From a set of 11 crystals with the cubic perovskite structure, a crystal with a minimum direct gap of 4.89 eV (tolerance 0.30 eV) is sought. The calculations are carried out with G0W0@PBE in VASP, for one candidate at a time. The crystal structures had been relaxed with r2SCAN before these calculations were performed. The following table lists the candidates together with their mean atomic mass, which is already known.

\begin{tabular}{lr}
\hline
candidate & mean atomic mass (u) \\
\hline
KCaF3 & 27.2 \\
KZnF3 & 32.3 \\
SrTiO3 & 36.7 \\
AgNbO3 & 49.8 \\
CsSnBr3 & 98.3 \\
LaAlO3 & 42.8 \\
CaTiO3 & 27.2 \\
NaNbO3 & 32.8 \\
CsPbI3 & 144.2 \\
CsZnF3 & 51.1 \\
BaZrO3 & 55.3 \\
\hline
\end{tabular}

For crystals with the cubic perovskite structure, previous results show a tendency for the minimum direct gap to be smaller where the mean atomic mass is higher. This is used to guide the search. For the first candidate, CsPbI3, the calculation yields 2.18 eV. This lies below the target. With its lower mean atomic mass of 98.3 u, CsSnBr3 is calculated next and gives 1.18 eV. Contrary to expectation, CsSnBr3 gives a value further from the target. The mean atomic mass is evidently not the only factor, and the search proceeds. With the value too low, CsZnF3 is chosen next for its lower mean atomic mass of 51.1 u. The calculation returns 7.46 eV. Too high, so BaZrO3 is tried next, with a higher mean atomic mass of 55.3 u. Its result is 4.87 eV. This lies within the tolerance around the target of 4.89 eV, so this crystal is the one sought. The search required four runs.